The biaxial strain in the (0001) plane is sought at which RbBrO3 (R3m) has a strain normal to the plane of −0.47 %, with a tolerance of 0.10 %. Calculations with r2SCAN in GPAW decide the question. Only the settings -1, -0.5, +0.5 and +1 % can be computed.

A first calculation at −1 % returns 1.05 %.
The current result is too high, and a crystal that is stretched in a plane usually gets thinner across it. The search therefore moves to −0.5 %. Result: 0.49 %.
The linear estimate based on the last two runs is +0.36 %. At +0.5 %, the nearest setting available, the result is −0.51 %.
The result lies within the tolerance, so the search ends here.